The question for NaScHf2O6 (Pmm2) is at which pressure its lattice parameter a reaches 3.9510 Å, within 0.0020 Å. We are answering it with PBEsol calculations in VASP. We can carry out the calculations at 0, 1.5, 3 and 4.5 GPa, and at no other settings.

We started at 0 GPa and got 3.9789 Å. So far the result is too high. Since pressure usually shortens the lattice parameters, we moved to 3 GPa next, and that gave 3.9504 Å. That result falls inside the tolerance, which completes the search.